For Cu2AuPd6Sn3 (Pmmm), the question is which biaxial strain in the (010) plane gives a maximum zone-centre phonon frequency without LO shift of 164.9 cm⁻¹, with a tolerance of 0.9 cm⁻¹. The runs use SevenNet-0 in SevenNet. Calculations are available only at -2.25, -1.5, -0.75 and 0 %.

The search begins at -1.5 %, which gives 170.1 cm⁻¹. The result lies above the target. Since one run cannot show the direction, a second one is made at -2.25 %. It yields 176.4 cm⁻¹. A straight line through the last two runs reaches the target at about -0.88 %. The nearest available setting is -0.75 %, which gives 164.3 cm⁻¹. Since the value is now within the tolerance, no further runs are needed. The search took three runs in all.